**Matching a required maximum zone-centre phonon frequency without LO shift within a set of crystals of space group I4/mmm**

Which of 15 crystals of space group I4/mmm has a maximum zone-centre phonon frequency without LO shift of 390 cm⁻¹, within 30 cm⁻¹? The maximum zone-centre phonon frequency without LO shift is calculated with AM05 in SIESTA 5.4.2, one candidate at a time. The candidates and their volumes per atom, known from earlier runs:

```
candidate  volume per atom (Å³)
Sc2SeO2                    14.5
YSc2InN4                   12.5
LaFe2As2                   16.8
NaGa4                      19.8
Sn5Te4S                    30.3
Li2GeN2                    15.1
SrAl4                      21.7
CaAl2                      21.4
AlRh2                      13.4
Na2NiO2                    19.0
NbAl3                      15.6
YSc2N3                     12.4
AlAu2                      16.3
AlPt2                      14.3
CaCd2                      24.3
```

In earlier results for crystals of space group I4/mmm, a lower maximum zone-centre phonon frequency without LO shift was mostly found together with a larger volume per atom. This steers the choice.

1. The first crystal calculated is LaFe2As2, giving 326 cm⁻¹.
2. Result below target. Next candidate NbAl3, whose volume per atom of 15.6 Å³ is smaller. It gives 374 cm⁻¹.

This is the crystal sought (target 390 cm⁻¹). Search stopped after two runs.